# Setting the lattice parameter b of Ni2PtSi2Ge (Pmm2) by adjusting the pressure

Question: at which pressure does the lattice parameter b of Ni2PtSi2Ge (Pmm2) reach 3.28 Å, within 0.01 Å? Calculations with r2SCAN in the unnamed plane-wave code answer it. Settings are limited to 0, 4, 8 and 16 GPa.

The search starts at 0 GPa, which gives 3.34 Å. Because pressure usually shortens the lattice parameters, a value that is too high points to 4 GPa as the next setting. It gives 3.31 Å.

Drawing a straight line through the last two results puts the target near 8.0 GPa. The closest available setting is 8 GPa, which gives 3.29 Å. With this result inside the tolerance, the search is complete.